**Adjusting share of O replaced by S to reach a specified volume per atom in InAgO2 (R-3m)**

For InAgO2 (R-3m), the share of O replaced by S is varied until the volume per atom comes to 17.133 Å³, within 0.400 Å³. The calculations use PBEsol in the unnamed code. Runs are possible at 0, 25, 50, 75 and 100 % only.

Starting at 25 % gives 15.592 Å³. This is under the target. A second point is needed to see which way to move, so the next run is at 50 %: 17.268 Å³. This matches the target within tolerance. Two runs in total. Between the runs, an interpolation puts exactly 17.133 Å³ at about 48.0 %.